## Search among crystals of four elements for a given mean nearest-neighbour distance

Which of 10 crystals of four elements has a mean nearest-neighbour distance of 2.1423 Å, within 0.0200 Å? We calculate the mean nearest-neighbour distance for one candidate at a time with r2SCAN+D3(BJ) in the unnamed plane-wave code. The table lists the mean atomic mass of each candidate. These values are already known.

```
candidate   structure  mean atomic mass (u)
Ca2TaTlO6      P4/mmm                  56.1
La2MgSiO6         R-3                  42.6
GaIn3Se3S          Pm                  85.4
Cu2ZnSnSe4      I-42m                  78.4
AlInSO2            P1                  41.2
BaSnSeO2       P4/mmm                  73.4
In5AsP3N         Imm2                  75.6
As4Te4SeS        P2/m                  92.1
H4CSN2         P2_1/c                   9.5
AlBSbN          P-6m2                  43.4
```

Among crystals of four elements, a higher mean atomic mass mostly goes with a larger mean nearest-neighbour distance. Earlier results show this, and the search uses it.

Candidate 1 is Cu2ZnSnSe4, with a result of 2.4238 Å. This is too high. So a crystal with a lower mean atomic mass is next: Ca2TaTlO6, with 56.1 u. It gives 2.1428 Å. The search is complete. This is the crystal it was looking for.